Identifying which of the crystals of three elements meets a set formation energy

This search looked for a crystal among 11 crystals of three elements whose formation energy was -0.4161 eV/atom to within 0.0700 eV/atom. Each candidate was calculated separately with TM in VASP.

Earlier calculations had already given mean nearest-neighbour distance for every candidate. These values are listed below.

| candidate | structure | mean nearest-neighbour distance (Å) |
|---|---|---|
| CaPbO3 | R-3 | 2.1962 |
| MoSiGe | F222 | 2.5856 |
| Ti4CN | Cmmm | 2.0867 |
| HgPbSe2 | P-4m2 | 2.7768 |
| ZrGeO3 | cubic perovskite | 2.2254 |
| SrReF6 | R-3m | 2.0556 |
| SrBi2S6 | P-31m | 2.6591 |
| B2PN | P-4m2 | 1.7288 |
| TiTaSi4 | Amm2 | 2.5018 |
| Ta3WSi2 | Fmm2 | 2.5705 |
| CoPtSi | half-Heusler | 2.3592 |

Earlier results for crystals of three elements showed that those with a larger mean nearest-neighbour distance mostly had a higher formation energy. This guided the choice of candidates.

1. The search began with HgPbSe2, whose formation energy came out as -0.1593 eV/atom.
2. The value was too high. The search moved to a smaller mean nearest-neighbour distance with MoSiGe (2.5856 Å), which gave -0.3976 eV/atom.

This crystal was accepted as the one sought, which ended the search.